Finding the pressure that gives TaWMo2Si8 (Cmm2) a chosen lattice parameter a

Sought: the pressure at which TaWMo2Si8 (Cmm2) has a lattice parameter a of 4.5682 Å, within 0.0020 Å. Calculations with PBE in CP2K 2026.2. Of all settings, only 0, 1.5, 3 and 6 GPa can be used for runs.

Run 1 at 0 GPa: 4.5808 Å. As pressure usually shortens the lattice parameters, a value that is too high points to 3 GPa. That run gives 4.5571 Å.

The last two runs, joined by a straight line, put the target near 1.6 GPa. At 1.5 GPa, the closest setting available: 4.5688 Å. That matches 4.5682 Å within tolerance, and the search stops here, after three runs.